Calculations with PBEsol+U in VASP 6.6.1, carried out for one candidate at a time, are used to find which of 8 crystals of three elements has a minimum direct gap of 5.47 eV within 0.10 eV. Before these calculations, the structures had been relaxed using PBE. The table below lists the candidates together with their known mean atomic mass.

| candidate | structure | mean atomic mass (u) |
|---|---|---|
| TiSnO4 | I-4m2 | 38 |
| HfSe2O6 | P2_1/c | 48 |
| KLiF2 | P4/mmm | 21 |
| CuBiS2 | Pnma | 84 |
| YNbO4 | Cmmm | 41 |
| W2MoO9 | P-3m1 | 51 |
| TiSiO4 | C2 | 23 |
| HfGeO4 | I4_1md | 53 |

For crystals of three elements, previous results show a smaller minimum direct gap in most cases where the mean atomic mass is higher. This relation directs the search.

Calculated first, HfSe2O6 has a minimum direct gap of 4.15 eV. As the result falls short of the target, the next candidate has a lower mean atomic mass. This is TiSnO4, at 38 u, which gives 2.98 eV. Contrary to the guide, the result for TiSnO4 lies further from the target. The mean atomic mass alone does not decide the outcome, so the search proceeds. A result below the target calls for a crystal with a lower mean atomic mass. The next candidate, KLiF2 (21 u), gives 5.54 eV. With its result inside the tolerance, this crystal is the one sought, and no further candidates are examined.